### The uniaxial stress of Si2GeC5 (Cm) as a function of strain along [100] under uniaxial stress

At which strain along [100] under uniaxial stress does the uniaxial stress of Si2GeC5 (Cm) come to −12.6 GPa, within 1.0 GPa? We answer this with r2SCAN calculations in GPAW 26.7.0. Runs are available at -2, -1, +1 and +2 % and at no other setting.

Our first run uses +1 % and returns 5.9 GPa. It is known that more stretching needs more tensile stress. As the present result is too high, the search continues with −1 % and finds −6.2 GPa. From the last two runs, a linear estimate puts the target at about −2.1 %. The run at −2 %, the nearest available setting, returns −12.6 GPa. That meets the target of −12.6 GPa within the tolerance, and the search stops after three runs.